Finding the strain along [0001] under uniaxial stress that gives HfN (NiAs type) the wanted minimum optical phonon frequency

The question here is what strain along [0001] under uniaxial stress brings the minimum optical phonon frequency of HfN (NiAs type) to 112.70 cm⁻¹, to within 0.40 cm⁻¹. Calculations with MACE-MPA-0 in MACE answer it. For this check, the available settings are 0, +1.2, +2.4 and +3.6 %, so the answer has to come from one of those.

At 0 % the result is 115.62 cm⁻¹. The value from the first run is too high, and that run used the end setting of the range. So the only settings worth trying are on the opposite side. With +2.4 % the result is 110.16 cm⁻¹. A linear estimate gives about +1.3 %. The closest available setting is +1.2 %, with 112.84 cm⁻¹. Good enough. The search ends here, after three runs in total.

For reference, these are all the runs from this search, in the order they were carried out.

| strain (%) | min. optical phonon at Γ (cm⁻¹) |
|---|---|
| 0 | 115.62 |
| 2.4 | 110.16 |
| 1.2 | 112.84 |